At which thickness of a film with (110) faces does the density of states near the Fermi level of Mo (bcc) come to 0.709 states/eV per atom? The tolerance is 0.002 states/eV per atom. To answer this, I ran r2SCAN calculations in VASP. A relaxation with PBE was done first. The calculations here use the resulting structures. Runs are possible only at the following settings: 6.7, 11.2, 15.7 and 20.1 Å.

The search begins at 15.7 Å. Here the result is 0.714 states/eV per atom. The result is above the target. With only one run, the direction is not yet known. A second run at 6.7 Å gives 0.917 states/eV per atom.

The direction of the last step was wrong. A run on the other side, at 20.1 Å, gives 0.709 states/eV per atom. This result is within the tolerance of the target. The search ends here.